**Finding the right biaxial strain in the (001) plane for the mean nearest-neighbour distance of SiSn (Pmma)**

Our aim was to tune the biaxial strain in the (001) plane until the mean nearest-neighbour distance of SiSn (Pmma) came within 0.002 Å of 2.542 Å. All runs were done in SIESTA with vdW-DF-C09. Only the settings 0, +1.2, +2.4 and +3.6 % were possible for the runs.

We started at +2.4 % and got 2.556 Å.

Our current value is too high. From physics we expect that stretching a crystal usually moves its atoms apart. Following that, we chose +1.2 %, and it gave 2.542 Å. That lies within the tolerance of the target, so no more runs are needed.